At which biaxial strain in the (001) plane does the density of LaPbB12 (P4/mmm) reach 5.59 g/cm³, within 0.02 g/cm³? Calculations with PBEsol in VASP 6.6.1 answer this. No setting other than -2, -1, 0, +1 and +2 % can be run.

First result: 5.47 g/cm³, at 0 %. The current value is too low. Stretching a crystal usually lowers its density, so −1 % is the next choice, and it gives 5.58 g/cm³. This lies close enough to the target of 5.59 g/cm³, and the search is complete after two runs.